I need the biaxial strain in its plane at which NbSe2 (single layer) has a maximum zone-centre phonon frequency without LO shift of 274.40 cm⁻¹, with a tolerance of 0.80 cm⁻¹. To find it I ran PBE calculations in CP2K at several settings. I can run the calculation at -0.75, 0, +0.75 and +1.5 % and at no other setting.

My first setting was 0 %, which gives 284.54 cm⁻¹. Too high. A single run gives no direction, so I added a run at -0.75 % and got 289.68 cm⁻¹. A linear estimate from the last two points puts the target near +1.48 %. I ran the closest setting, +1.5 %, and got 273.87 cm⁻¹. That is within tolerance, so I stopped there.